The question is which of 9 crystals that contain antimony reaches a mean nearest-neighbour distance of 2.563 Å within 0.010 Å. Calculations with PET-MAD-S 1.6+D3(BJ) in UPET address one candidate at a time.

The table lists the mean atomic mass of each candidate, known beforehand.

```
candidate   structure  mean atomic mass (u)
Sb4TeSe5           Cm                100.95
Al5Sb4As          I-4                 69.69
CuBiSbCl         P3m1                107.43
Sb4Se3S3       Pmn2_1                 82.01
In5SbAs4        I-4m2                 99.55
AlIn3Sb2P2         C2                 84.61
BiSbTe2Se         R3m                132.98
Sb4Se3S3         P2/m                 82.01
Bi3SbSe6          R3m                122.25
```

For crystals that contain antimony, earlier results indicate that mean atomic masses and mean nearest-neighbour distances mostly rise together. Candidates are chosen accordingly.

Candidate 1, Sb4Se3S3 (P2/m): mean nearest-neighbour distance 2.729 Å. A candidate with a lower mean atomic mass should bring the value down. The next one is Al5Sb4As, whose mean atomic mass is 69.69 u, and it gives 2.567 Å. This is the crystal that was sought. The search ends.